## Crystals of three elements screened by formation energy

The question is which of 12 crystals of three elements reaches a formation energy of −0.9433 eV/atom to within 0.0700 eV/atom. Candidates are calculated one after another with PBEsol in VASP 6.6.1. The candidates and their mean nearest-neighbour distance, as obtained in earlier calculations, are set out below.

| candidate | mean nearest-neighbour distance (Å) |
|---|---|
| Co2GeP (P-6m2) | 2.296 |
| Li4SnO4 (I4/m) | 1.952 |
| ZnFeO2 (P4/mmm) | 2.114 |
| FeCo6Pt7 (C2/m) | 2.622 |
| Pr2V2O7 (Fd-3m) | 2.012 |
| SnSiO4 (Cc) | 1.678 |
| KLaSi4 (Pmmm) | 2.660 |
| NbReP2 (Pmm2) | 2.455 |
| TaV2N3 (R32) | 2.088 |
| HfIn3N4 (Pm-3m) | 2.328 |
| Lu2Ga8Co (P4/mmm) | 2.688 |
| Al2CoNi (P2_1) | 2.380 |

For crystals of three elements, previous results show that the formation energy is mostly higher where the mean nearest-neighbour distance is larger. The next candidate is chosen with this in mind.

Candidate 1: HfIn3N4. Result: −0.2394 eV/atom. Since the value lies above the target, TaV2N3 is chosen for its smaller mean nearest-neighbour distance of 2.088 Å. Its result is −1.3621 eV/atom. Estimate (straight line through the last two results): mean nearest-neighbour distance about 2.178 Å. Nearest remaining: ZnFeO2 (2.114 Å). Result: −1.0766 eV/atom. The result falls short of the target. The next candidate therefore has a larger mean nearest-neighbour distance: Co2GeP (2.296 Å), which gives −0.4377 eV/atom. No crystal was found to meet the target of −0.9433 eV/atom. According to the rule governing the search and the values obtained so far, the required mean nearest-neighbour distance lies between 2.114 Å and 2.296 Å, and none of the untried candidates lies within that span. Closest recorded value: −1.0766 eV/atom, for ZnFeO2.